The goal is a mean nearest-neighbour distance of 2.54 Å, within 0.02 Å, and the candidates are 10 crystals that contain palladium. Calculations with PET-OMat-S in UPET 0.3.1 are done for one candidate at a time. Below is a table of the candidates and their known mean atomic mass.

```
candidate,mean atomic mass (u)
NaPdPb (Fmmm),112.20
Hf2CoPd3Si4 (P-4m2),84.75
MnFe4Ni3Pd2 (P4mm),66.72
Pd2Pt3 (R-3m),159.62
Co3PdSi4 (Pm),49.44
FeNi4Pd2Pt (P4mm),87.32
La2Zn3Ni3PdGe3 (P3m1),81.20
Ag3Au2PdSn2 (Pm),132.67
AuPd3 (I4/mmm),129.06
PdSb4 (Ccce),118.69
```

Earlier results for crystals that contain palladium show that those with a higher mean atomic mass mostly have a larger mean nearest-neighbour distance. This guides the choice of candidates. Starting with Hf2CoPd3Si4, the calculated mean nearest-neighbour distance is 2.46 Å. Since the value is too low, the next choice is FeNi4Pd2Pt, with a higher mean atomic mass of 87.32 u. The result is 2.54 Å. With this result, the search for a crystal near 2.54 Å is complete.